### On the biaxial strain in the (0001) plane required for a given minimum optical phonon frequency of MnSe (NiAs type)

For MnSe (NiAs type), the biaxial strain in the (0001) plane is sought at which the minimum optical phonon frequency equals 89 cm⁻¹ within a tolerance of 1 cm⁻¹. The calculations are done with PBE in the unnamed plane-wave code. The settings for which runs can be made are limited to -2, -1, 0, +1 and +2 %. Values between or beyond these cannot be calculated.

Starting at 0 %, the calculation gives 82 cm⁻¹. This value is too low. Since a single run does not show in which direction to move, a second run is made at +2 %. It gives 71 cm⁻¹.

Drawing a straight line through the last two points puts the target near −1.3 %. The next run is therefore made at −1 %, the nearest available setting, and gives 87 cm⁻¹. The direction was correct but the step was insufficient. At −2 %, further along, the result is 93 cm⁻¹. The target of 89 cm⁻¹ lies between the results for −2 % and −1 %, which are neighbouring settings, but neither result is within the tolerance. The closer of the two is −1 %, with 87 cm⁻¹. A straight line between the two results reaches the target at about −1.3 %.